Which of these 9 crystals that contain hafnium reaches a band gap of 4.78 eV (within 0.20 eV)? We check one candidate after another with r2SCAN calculations in GPAW. The structures used here come from an earlier relaxation with PBE. The mean atomic mass is already known for every candidate, as listed below.

| candidate | structure | mean atomic mass (u) |
|---|---|---|
| Zr2HfTiS8 | C222 | 55.44 |
| Hf2GeO6 | C222 | 58.40 |
| HfCd2SiN4 | Pc | 60.93 |
| ZrHf2SnO8 | I-42m | 57.91 |
| MgHfZn4 | F-43m | 77.39 |
| HfSiC2 | R3m | 57.65 |
| MgHf2ZnO6 | R3 | 54.27 |
| HfMoCN | P3m1 | 75.11 |
| Zr2HfN3 | I4/mmm | 67.16 |

Earlier results for crystals that contain hafnium show that those with a higher mean atomic mass mostly have a smaller band gap. We use that to pick the next candidate.

We start with HfMoCN, which gives 0.00 eV. That is too low, so we pick a crystal with a lower mean atomic mass next: Zr2HfTiS8, whose mean atomic mass is 55.44 u. It gives 0.38 eV. To bring the value up, we choose a crystal with a lower mean atomic mass, namely MgHf2ZnO6 (54.27 u). The result is 4.74 eV. This crystal meets the target of 4.78 eV within the tolerance, and the search ends.